Which biaxial strain in the (0001) plane gives ZnCu2SnO4 (P-3m1) a volume per atom of 13.38 Å³? The tolerance is 0.03 Å³. Runs with rigid-ion Morse in LAMMPS settle this. The permitted settings are 0, +0.75, +1.5 and +2.25 %. Runs at other settings are not possible.

Starting at 0 % gives a value of 13.20 Å³. The result up to now is too low. The relevant fact is that stretching a crystal usually gives it more volume. This points toward +1.5 %. At +1.5 % the value is 13.56 Å³. By a linear estimate, the target lies near +0.75 %. The next run uses +0.75 %, which is nearest. It gives 13.38 Å³. The result matches the target of 13.38 Å³ within the tolerance. The search stops after three runs.